### Adjusting biaxial strain in the (0001) plane to reach a specified volume per atom in ZnCdTe2 (R3m)

For ZnCdTe2 (R3m), the biaxial strain in the (0001) plane is varied until the volume per atom comes to 34.079 Å³, within 0.070 Å³. The calculations use MACE-MPA-0 in MACE. Calculations are limited to 0, +0.75, +1.5 and +2.25 %.

At +2.25 %, the result is 34.227 Å³. The search moves to +0.75 %, because the value is too high and stretching a crystal usually gives it more volume. At +0.75 % the result is 33.553 Å³. The results at +0.75 % and +2.25 % lie on either side of the target. A run at +1.5 % gives 33.889 Å³. +1.5 % and +2.25 % are adjacent and their results straddle 34.079 Å³. Neither is close enough. +2.25 % gives the smaller deviation, with 34.227 Å³. On a straight line, 34.079 Å³ would be reached at about +1.92 %.